Search over 13 crystals of space group R3m for an effective hole mass of 0.63 mₑ, within 0.07 mₑ. Method: PBEsol. Program: VASP 6.6.1. One candidate per run. The table below gives the band gap of every candidate. These values come from earlier calculations.

| candidate | band gap (eV) |
|---|---|
| LuGaO3 | 1.327 |
| Al2In3P5 | 1.142 |
| SrPbNF | 1.482 |
| AlGaIn3P5 | 0.780 |
| Si3Ge4 | 0.337 |
| Li2Sc2Te3Se | 1.018 |
| ZnPbS2 | 0.627 |
| Cd2Pb2TeS3 | 0.700 |
| VTlGeC | 0.386 |
| MgCd4Te2Se3 | 0.309 |
| Ba3TaNbO8 | 4.455 |
| Al2GaIn4P7 | 0.833 |
| B5P3N2 | 0.402 |

Earlier results for crystals of space group R3m show that a larger band gap mostly goes with a larger effective hole mass. This guides the choice.

First candidate: SrPbNF, with 1.84 mₑ.

That is too high. So the next candidate has a smaller band gap: MgCd4Te2Se3, with 0.309 eV. It gives 0.18 mₑ.

Linear estimate: a band gap of about 0.627 eV. Nearest remaining candidate: ZnPbS2, with 0.627 eV. Result: 0.59 mₑ.

ZnPbS2 meets the target with 0.59 mₑ. The search took three runs.